# Searching crystals of space group Cmc2_1 for a desired minimum direct gap

We searched 9 crystals of space group Cmc2_1 for a minimum direct gap of 3.1 eV (within 0.1 eV). The minimum direct gap of each candidate was computed in turn with PBE0@PBE in GPAW. The crystal structures had been relaxed with PBE before these calculations.

Below, the candidates are listed together with their known mean atomic mass.

| candidate | mean atomic mass (u) |
|---|---|
| Si2N2O | 20 |
| SiSb2O5 | 44 |
| GaIn2P3 | 65 |
| K2S3 | 35 |
| Cd3Se2S | 88 |
| AlGa2P3 | 43 |
| Zn3SO2 | 43 |
| Al3PN2 | 23 |
| GaIn2N3 | 57 |

Among crystals of space group Cmc2_1, a higher mean atomic mass has mostly gone together with a smaller minimum direct gap in earlier results. This trend guides which candidate we try next. The first candidate is GaIn2N3, with a minimum direct gap of 1.7 eV. This is too low, so we turn to a crystal with a lower mean atomic mass: AlGa2P3, whose mean atomic mass is 43 u. It gives 3.0 eV. The result falls within the tolerance, so this is the crystal the search was after.